# Setting the mean nearest-neighbour distance of Ge11C (P3m1) through the choice of biaxial strain in the (0001) plane

Task: find the biaxial strain in the (0001) plane at which Ge11C (P3m1) has a mean nearest-neighbour distance of 2.349 Å ± 0.002 Å, using r2SCAN in GPAW 26.7.0. Only -0.8, 0, +0.8 and +1.6 % are available as settings for the runs.

A first calculation at 0 % yields 2.339 Å. So far the result is too low, and stretching a crystal usually moves its atoms apart. The search therefore moves to +0.8 % and obtains 2.350 Å. The result is close enough to 2.349 Å, and the search ends here.